## Setting the thickness of a film with (010) faces to hit a target density of states near the Fermi level for WSiGe (Cmmm)

The question was which thickness of a film with (010) faces brings the density of states near the Fermi level of WSiGe (Cmmm) to 0.382 states/eV per atom, give or take 0.030 states/eV per atom. I answered it with LDA runs in GPAW 26.7.0. The calculations can only be done at 4, 8, 11.9 and 15.9 Å, so those are the values to pick from.

I started at 8 Å. That gave 0.465 states/eV per atom.
That was above the target, and one run can't show the direction. A second run at 4 Å gave 1.002 states/eV per atom.
That went the wrong way. So I tried 11.9 Å, on the other side. It gave 0.452 states/eV per atom.
The last step moved toward the target without reaching it. A run further along, at 15.9 Å, gave 0.370 states/eV per atom.
This lies within the tolerance of the target. The search took four runs.

All runs are in the table below, first to last.

\begin{tabular}{lr}
\hline
thickness (Å) & DOS within 0.2 eV of the Fermi level (states/eV per atom) \\
\hline
8 & 0.465 \\
4 & 1.002 \\
11.9 & 0.452 \\
15.9 & 0.370 \\
\hline
\end{tabular}